Suppose we need the mean nearest-neighbour distance of WO3 (ReO3 type) to be 1.925 Å, within 0.001 Å. Calculations with PBEsol in GPAW tell us which biaxial strain in the (001) plane achieves this. Calculations are available only at the following settings: 0, +1, +2 and +3 %.

We begin at 0 % and obtain 1.901 Å.

With the result too low, we can rely on a simple physical fact: stretching a crystal usually moves its atoms apart. The setting that this suggests next is +1 %, and it gives 1.909 Å.

A linear estimate from the last two points puts the target near +3.0 %, so we run at +3 %, the closest setting, and obtain 1.925 Å.

This is close enough to 1.925 Å to end the search, which took three runs in total.